To find a crystal with a minimum optical phonon frequency of 46 cm⁻¹, within 3 cm⁻¹, among 15 crystals that contain manganese, the candidates are calculated successively with MACE-MPA-0 in MACE.

The candidates, together with their volumes per atom from earlier calculations, are listed below.

```
candidate,structure,volume per atom (Å³)
MnCrS2,Imm2,16.13
MnAsS,Pnma,20.80
MnCo2Ni2CuPt2,P4/mmm,12.78
MnFeMo2,P4/mmm,13.38
MnPdPt2,P4mm,15.24
MnNi6Pd,P4/mmm,11.78
MnPbAsP,P3m1,20.29
Mg4MnO5,R-3m,10.11
Sc3Mn3Sn2,P-6m2,19.37
Mn2GaAgTe4,I-42m,32.16
Mn2Au3Ir3,P-4m2,15.57
MnFe2PtB4,Pm,8.63
Sr2MnAlO5F,Pmmm,11.53
MnCoPd2,Cm,14.26
Mn2GaTlNi4,R-3m,13.47
```

In earlier results for crystals that contain manganese, the volume per atom and the minimum optical phonon frequency mostly move in opposite directions, those with a larger volume per atom having a lower minimum optical phonon frequency. This serves as a guide to the choice. The first candidate is MnAsS, for which the minimum optical phonon frequency comes out as 39 cm⁻¹. The result lies below the target. A candidate with a smaller volume per atom is therefore selected, namely Sc3Mn3Sn2, at 19.37 Å³, and its calculation yields 46 cm⁻¹. Accordingly, this is the crystal that was looked for, and no further candidates need be examined.